Calculations with r2SCAN in VASP 6.6.1 were run one candidate at a time to find which of 13 films with (11-20) faces that contain tin gives an electron affinity of 3.138 eV within 0.050 eV.

From earlier calculations, the band gap was available for every candidate:

```
candidate          crystal structure             film  band gap (eV)
SnPb4Te5(11-20)                 R-3m            4.5 Å           1.30
Ge4SnTe4Se(11-20)                R3m            6.3 Å           0.81
SnPbSe2(11-20)                  R-3m           17.3 Å           0.78
Sn3TeSe2(11-20)                P-3m1            4.4 Å           1.30
Ge3Sn(11-20)                     R3m  8.3 Å, H-capped           1.01
SiSn(11-20)                 wurtzite  6.3 Å, H-capped           2.24
Ge3Sn2C(11-20)                  P3m1            3.9 Å           0.52
Si2GeSn(11-20)                   R3m  6.2 Å, H-capped           1.72
NaSnP(11-20)                  P6_3mc            5.9 Å           1.15
Si3GeSn2(11-20)                 P3m1  4.1 Å, H-capped           2.18
GeSnTeSe(11-20)                  R3m            6.3 Å           0.74
CdSnPbTe3(11-20)                P3m1            4.4 Å           1.21
Sn3TeSeS(11-20)                 P3m1            6.4 Å           0.60
```

Previous results for films with (11-20) faces that contain tin had shown that a larger band gap was mostly accompanied by a smaller electron affinity, and the next pick was based on this.

CdSnPbTe3(11-20) was calculated first. Its electron affinity came out at 3.926 eV. The value was above the target. SiSn(11-20) followed, with a larger band gap of 2.24 eV, and yielded 2.968 eV. By linear estimate, the target corresponded to a band gap of about 2.06 eV. Si3GeSn2(11-20) was the closest remaining match at 2.18 eV and gave 2.999 eV. The value was below the target. SnPb4Te5(11-20) followed, with a smaller band gap of 1.30 eV, and yielded 3.551 eV. To bring the value down, a larger band gap was needed. Si2GeSn(11-20), at 1.72 eV, was calculated and returned 3.142 eV. This crystal satisfied the criterion, and the search was closed.